The search covers 10 crystals of four elements, looking for a formation energy of −0.6918 eV/atom within 0.0800 eV/atom, and each candidate is calculated individually with HSE06 in the unnamed code. The candidates and their volumes per atom, as obtained in earlier calculations, are as follows:

```
candidate   structure  volume per atom (Å³)
SrSc2HfO6      P4/mmm                12.472
ZnSnSbP            Cc                26.852
LiLuRhSb        F-43m                17.367
LiYRhSb         F-43m                17.906
Ca2Ti2S3O3       Fmm2                15.996
Li3AlGa2O6         Cm                10.561
AlInSbAs         P3m1                28.832
ZnBeTeSe         Ima2                22.715
SnPb4TeSe4        R3m                29.907
ScAlIn2O6        C2/m                10.989
```

In earlier results for crystals of four elements, those with a larger volume per atom have mostly had a higher formation energy as well, and this guides the choice here. The first candidate is LiLuRhSb, and its formation energy comes out at −1.0192 eV/atom. As the result lies below the target, the search continues with LiYRhSb, where the volume per atom is larger at 17.906 Å³, and obtains −1.0519 eV/atom. This is a step away from the target for LiYRhSb, which the rule of thumb did not predict, so the volume per atom is not the whole story. The search continues with the remaining candidates. As the result lies below the target, the search continues with ZnBeTeSe, where the volume per atom is larger at 22.715 Å³, and obtains −0.6693 eV/atom. This crystal fits the requirement, so no further candidates need to be checked.